Which of the crystals of space group P-6m2 has the wanted Fermi velocity

We search 12 crystals of space group P-6m2 for one with a Fermi velocity of 4.364 ×10⁵ m/s. A deviation of up to 0.200 ×10⁵ m/s is accepted. Each candidate is calculated in turn with r2SCAN in VASP. Before these calculations, the structures were relaxed with another method. That method was PBE. The table below lists the mean atomic mass of each candidate. These values are already known.

```
candidate  mean atomic mass (u)
RuBC                      41.30
ZrNbC2                    52.04
Ni2CuMo                   69.22
CoCuRu2                   81.15
BaPtSb                   151.39
LuGaGe                   105.77
Mn2PbSb                  109.71
NbCrC2                    42.23
Co3Cu                     60.09
GaIr2Sb                  143.98
HfNbC2                    73.85
CoCuPt2                  128.16
```

Among crystals of space group P-6m2, a higher mean atomic mass mostly goes with a higher Fermi velocity. Earlier results show this. We use it to choose the next candidate.

First, GaIr2Sb is calculated. Its Fermi velocity is 7.792 ×10⁵ m/s. The value is too high. We therefore choose a crystal with a lower mean atomic mass. That crystal is Ni2CuMo, with 69.22 u. It gives 3.517 ×10⁵ m/s. A linear estimate suggests a mean atomic mass of about 84.03 u. No remaining candidate is closer to this than CoCuRu2, at 81.15 u. The calculation gives 4.461 ×10⁵ m/s. This value is close enough to 4.364 ×10⁵ m/s. The search is complete after three runs.